Adjustment of strain along [001] under uniaxial stress to reach a set band gap for SiGeO4 (Cmmm)

This search determined the strain along [001] under uniaxial stress at which the band gap of SiGeO4 (Cmmm) equalled 2.86 eV within 0.02 eV, using PBEsol in Quantum ESPRESSO. The runs were restricted to the following settings: -1.2, 0, +1.2 and +2.4 %.

A first calculation at 0 % yielded 3.12 eV. With the result too high and no direction yet known, the next run was placed at −1.2 %. It gave 3.24 eV. The straight line through the two most recent results crossed the target near +2.6 %. At +2.4 %, the nearest available setting, the result was 2.87 eV. This met the tolerance, and the search stopped after three runs.